A screen of crystals that contain hafnium for a chosen band gap

Which of 11 crystals that contain hafnium has a band gap of 0.470 eV, within 0.100 eV? To answer this, we run r2SCAN calculations in VASP, one candidate at a time. The crystal structures come from an earlier relaxation with PBE. We already know the mean atomic mass of all candidates, as the following table shows.

| candidate | structure | mean atomic mass (u) |
|---|---|---|
| Hf3Ti2N5 | R-3m | 70.12 |
| HfSiGe2O8 | P-1 | 39.99 |
| HfTi2O6 | P-3m1 | 41.14 |
| ZrHfO4 | P2_1 | 55.62 |
| Hf2Ga2InN5 | R-3m | 68.13 |
| ZrHf3TiN5 | Imm2 | 74.46 |
| Zr2Hf2SiN3 | C2/m | 76.19 |
| HfSn3S8 | R-3m | 65.92 |
| ZrHf2MoO8 | P2 | 56.01 |
| HfNiGe | half-Heusler | 103.27 |
| HfPd4Si | Pmmn | 105.38 |

Earlier results show a trend for crystals that contain hafnium. When their mean atomic mass is higher, their band gap is mostly smaller, so I let this guide the choice.

1. We start with HfSiGe2O8, whose band gap comes out at 2.754 eV.
2. With the result above the target, we turn to a higher mean atomic mass. The candidate ZrHf3TiN5 has a mean atomic mass of 74.46 u and gives 0.000 eV.
3. From a linear estimate based on the last two results, we expect the target near a mean atomic mass of 68.58 u. The nearest remaining candidate is Hf2Ga2InN5, at 68.13 u, which yields 0.450 eV.

That is close enough to 0.470 eV, and the search ends with this crystal.